At which strain along [010] under uniaxial stress does the volume per atom of Si3Ge2SnC2 (Pmm2) reach 17.234 Å³, within 0.009 Å³? Calculations with PBE in CP2K answer this question. Only the following settings are available for the runs: -1.5, -0.75, 0, +0.75 and +1.5 %.

The search begins at 0 %, which gives 17.180 Å³. So far the value is too low. Since stretching a crystal usually gives it more volume, the next setting lies on the side that corrects this, and +1.5 % gives 17.265 Å³.

A straight line through the last two runs reaches the target at about +0.95 %. The nearest available setting is +0.75 %, which gives 17.229 Å³. The target of 17.234 Å³ is met within the tolerance, and no further runs are needed.